Here the question is which of 10 crystals that contain oxygen reaches a Young's modulus of 52.0 GPa within 8.0 GPa, answered by calculating one candidate at a time with SevenNet-l3i5 in SevenNet. Listed below is the volume per atom for each candidate, as known from earlier calculations.

| candidate | structure | volume per atom (Å³) |
|---|---|---|
| LiInO2 | Cmmm | 13.88 |
| Zn3CdO4 | Pm-3m | 11.23 |
| Mg3Cd3Cu2O8 | Pmm2 | 11.31 |
| Mg4Zn3O7 | Cm | 9.88 |
| LaLuAl2O6 | R3 | 10.78 |
| ZrHf2Si4SnO16 | Immm | 10.39 |
| Cu2As2O7 | C2 | 13.18 |
| ZrO2 | fluorite | 11.38 |
| Li2NbBiO6 | P4/m | 12.62 |
| Rb3As5O9 | P31m | 22.04 |

Among crystals that contain oxygen, a larger volume per atom has mostly gone with a lower Young's modulus in earlier results, and the choice of candidates follows this trend.

To begin, Mg3Cd3Cu2O8 is taken, giving a Young's modulus of 113.2 GPa.

As the value is above the target, LiInO2 is chosen next for its larger volume per atom of 13.88 Å³, and it gives 51.6 GPa.

Because this result lies within the tolerance, this crystal is the one sought, identified after two runs.